This section concerns the pressure needed for the lattice parameter a of V8CN (P4/mmm) to reach 3.9335 Å, within a tolerance of 0.0030 Å. I ran MACE-MPA-0 calculations in MACE at successive settings. Calculations can be carried out only at the following settings: 0, 3, 6 and 9 GPa.

The first run, at 0 GPa, gave 3.9733 Å. The value obtained so far was too high. Since pressure usually shortens the lattice parameters, I chose 3 GPa as the next setting, which gave 3.9539 Å. A linear estimate from the last two runs places the target near 6.2 GPa. I therefore ran at 6 GPa, the closest setting available, and obtained 3.9352 Å. This is close enough to 3.9335 Å to fall within the tolerance, so no further runs were needed.

For reference, I give every run in the following table, in the order in which it was performed.

\begin{tabular}{lr}
\hline
pressure (GPa) & a (Å) \\
\hline
0 & 3.9733 \\
3 & 3.9539 \\
6 & 3.9352 \\
\hline
\end{tabular}